**Which of the films with (110) faces has the wanted electron affinity**

Task: among 13 films with (110) faces, find one with an electron affinity of 3.29 eV, within 0.10 eV. The electron affinity is calculated one candidate at a time with PBE0@PBE in GPAW. Before these calculations, all structures had been relaxed with LDA. For each candidate, earlier calculations have already given the band gap:

```
candidate       crystal structure                     film  band gap (eV)
BaS(110)                rock salt                   13.3 Å            3.5
In5Sb3P2(110)                   –   11 Å, P at the surface            1.4
CsAg2Cl3(110)                   –   8 Å, Ag at the surface            2.8
GaN(110)              zinc blende                   11.0 Å            3.6
InP(110)              zinc blende                   12.4 Å            2.5
SiC(110)              zinc blende          6.1 Å, H-capped            4.1
IrSbS(110)                 Pmn2_1                   12.1 Å            1.4
In5Bi2Sb3(110)                  –  11 Å, Bi at the surface            1.7
ZnGeAs2(110)                I-42d                    7.9 Å            1.6
Si4SeO7(110)                    –  12 Å, Se at the surface            4.5
CsRb2Cl3(110)                   –   8 Å, Rb at the surface            6.3
Ta2O5(110)                   Cmmm                   11.0 Å            5.0
CsCl(110)                       –   8 Å, Cs at the surface            6.3
```

In earlier results on films with (110) faces, band gaps and electron affinities mostly move in opposite directions: a larger band gap, a smaller electron affinity. That guides the choice. A first run on ZnGeAs2(110) returns an electron affinity of 4.03 eV. Above target, so InP(110) is chosen for its larger band gap of 2.5 eV. It yields 3.46 eV. Joining the last two results by a straight line points to a band gap of roughly 2.8 eV. CsAg2Cl3(110) lies nearest with 2.8 eV and yields 5.50 eV. Against the tendency, CsAg2Cl3(110) landed further from the target. Clearly band gap alone does not decide. To bring the value down, the next candidate has a larger band gap: Ta2O5(110) (5.0 eV). It returns 3.10 eV. The last two points suggest, on a straight line, a band gap of about 4.8 eV. With 4.5 eV, Si4SeO7(110) is the closest remaining choice, giving 3.24 eV. The search ends here, after five runs. This crystal is the one sought.